Which biaxial strain in the (0001) plane gives Zn3Cd3Se2S4 (P3m1) a minimum direct gap of 1.364 eV, to within 0.008 eV? HSE06@PBE runs in GPAW settle this. The crystal structures were relaxed beforehand with PBE. The accessible settings are limited to -3, -2, -1 and 0 %.

Starting at -1 %, the result is 1.485 eV. Since the value is too high and the direction is not yet known, the next run is at -2 %. It gives 1.433 eV. A straight line through the last two runs reaches the target at about -3.3 %. The nearest available setting is -3 %, which gives 1.363 eV. The result is close enough to 1.364 eV, and the search is complete after three runs.